Effect of share of Si replaced by Al on the distance to the site's neighbours of HfTiSi4 (C2/m)

The target is a distance to the site's neighbours of 2.661 Å for HfTiSi4 (C2/m), within 0.002 Å. To find the share of Si replaced by Al that gives it, runs with PBE in the unnamed code were made. For this search, the permitted settings are 0, 4.17, 6.25 and 12.5 % and no others.

The first run, at 4.17 %, gives 2.698 Å. The result exceeds the target. To find which way to move, a second run is made at 12.5 %, with 2.707 Å. The last step went the wrong way, so the next run is at 0 %, on the other side. It gives 2.662 Å. Since the result falls within the tolerance of the target, the search ends.

All runs described above are listed below in the order in which they were made.

```
share replaced (%),mean distance to neighbours (Å)
4.17,2.698
12.5,2.707
0,2.662
```